Screening crystals of space group P4/mmm for a target band gap

Target: a band gap of 1.59 eV, within 0.06 eV, among 8 crystals of space group P4/mmm. Each candidate is calculated in turn with revTPSS in VASP. For each candidate, the formation energy is already known from earlier calculations:

| candidate | formation energy (eV/atom) |
|---|---|
| KLaSn2O6 | −2.1780 |
| Ca2TaAlO6 | −3.0244 |
| HfTiC2 | −1.0145 |
| Ba2TaAlO6 | −3.0239 |
| Ge4Se3S | −0.2399 |
| Sn4Se3S | −0.4818 |
| Hg4TeSe2S | −0.0268 |
| Pb4Se3S | −0.5681 |

As earlier results for crystals of space group P4/mmm show, a higher formation energy usually means a smaller band gap. Candidates are chosen with this in mind.

First up is Sn4Se3S, at 0.00 eV. Too low. Moving to a lower formation energy, the next candidate is Ca2TaAlO6 (−3.0244 eV/atom), which gives 1.60 eV. This is the crystal the search was looking for, so it ends here.